# Search for a given degree of spin polarisation near the Fermi level among crystals of space group P-4m2

Which of 9 crystals of space group P-4m2 has a degree of spin polarisation near the Fermi level of 68.5 %, within a tolerance of 2.0 %? To answer this, the degree of spin polarisation near the Fermi level is computed for each candidate in turn with PBE in GPAW.

Previous calculations have established the volume per atom of each candidate, and these values are summarized in the table.

```
candidate   volume per atom (Å³)
TiNbO4                    10.523
Li2FeTe2                  25.799
Li2HfCoP2                 16.383
MnFeCo2Ni4                11.269
Li2VSe2                   21.555
Li2VS2                    18.722
MnFeNi4Pd2                12.552
Li2VTe2                   26.724
Fe2CuAuBi2                18.845
```

The choice of candidates rests on earlier findings for crystals of space group P-4m2, according to which their volumes per atom and degrees of spin polarisation near the Fermi level mostly increase together.

1. The initial candidate, MnFeNi4Pd2, gives a value of 44.3 %.
2. This result is too low, so a crystal with a larger volume per atom is taken next: Li2VS2, whose volume per atom is 18.722 Å³. It gives 88.9 %.
3. The last two results, taken along a straight line, suggest a volume per atom near 15.900 Å³. Among those not yet calculated, Li2HfCoP2 comes closest at 16.383 Å³. Its result is 69.0 %.

This crystal is therefore the one sought, and the search concludes.